At which strain along [111] under uniaxial stress does BAs (zinc blende) reach an isotopically pure lattice thermal conductivity at 300 K of 1324.1 W/(m K), within 20.0 W/(m K)? I worked this out with PET-MAD-S 1.6 calculations in UPET. Runs are possible at 0, +1.2, +2.4 and +3.6 % and at no setting in between.

Starting at +3.6 %, the calculation gave 1165.7 W/(m K).
After the first result came back too low at an end of the range, the search could only go one way. +1.2 % was next in line and returned 1365.2 W/(m K).
The target lies between the results at +1.2 % and +3.6 %, so I tried +2.4 %, which lies between them. It gave 1282.6 W/(m K).
Neither of the adjacent settings +1.2 % and +2.4 % gets within the tolerance, although 1324.1 W/(m K) lies between what they give. The best of them is +1.2 %, with 1365.2 W/(m K). By linear interpolation the target would be reached at about +1.8 %, which is not one of the available settings.